Finding the thickness of a film with (11-20) faces that gives LiBC (P6_3/mmc) the wanted ionisation energy

At which thickness of a film with (11-20) faces does the ionisation energy of LiBC (P6_3/mmc) reach 3.974 eV, within 0.030 eV? I ran r2SCAN calculations in VASP to find out. The runs are limited to the following settings: 4.1, 5.5, 6.9 and 8.2 Å.

Starting at 5.5 Å gives 4.252 eV. Above target. To see which way to go, the next run is at 6.9 Å, with 4.611 eV.

The last step went the wrong way, so next is 4.1 Å, on the other side. It gives 3.974 eV. This one is inside the tolerance, and the search ends with three runs.